At which pressure does the mean nearest-neighbour distance of GaAs (wurtzite) reach 2.490 Å, within 0.001 Å? Calculations with GFN1-xTB in tblite answer this. Runs are available only at 0, 0.5, 1 and 2 GPa.

A first calculation at 2 GPa yields 2.470 Å.

It is known that pressure usually brings the atoms closer together. The value so far being too low, 0.5 GPa was chosen next and gave 2.491 Å. This is within the tolerance. The search ends after two runs.